The target is a band gap of 1.33 eV for CaMg2Sb2 (P-3m1), within 0.01 eV. The setting to vary is the biaxial strain in the (0001) plane. Each run uses mBJ in VASP 6.6.1. The crystal structures were relaxed beforehand with PBEsol. Only the following settings can be computed: -1.5, -1, -0.5 and 0 %.

A run at -1 % comes first. It returns 1.28 eV. The result falls short of the target. We need a second point to see the trend. At 0 %, the value is 1.17 eV.

A straight line through the last two runs reaches the target at about -1.45 %. The nearest available setting is -1.5 %. It gives 1.33 eV. This is within the tolerance. The search ends.

All runs from the steps above are collected below in the order in which they were made.

```
strain (%)  band gap (eV)
-1                   1.28
0                    1.17
-1.5                 1.33
```